**Fermi velocity of TaC (rock salt) as a function of pressure**

We want to know the pressure at which TaC (rock salt) has a Fermi velocity of 9.763 ×10⁵ m/s, to within 0.007 ×10⁵ m/s. The runs below were done with PBEsol in Quantum ESPRESSO 7.5. Keep in mind that runs exist for 0, 2.5, 5 and 7.5 GPa only.

At 0 GPa, the first run gives 9.661 ×10⁵ m/s. With the first run at the edge of the range and its value too low, there is just one direction left. We continue with 2.5 GPa and obtain 9.712 ×10⁵ m/s.

From a linear estimate based on the last two runs, the target should lie at about 5.0 GPa. Running at 5 GPa, the closest available setting, gives 9.762 ×10⁵ m/s. The result lies within the tolerance, and no further runs are needed.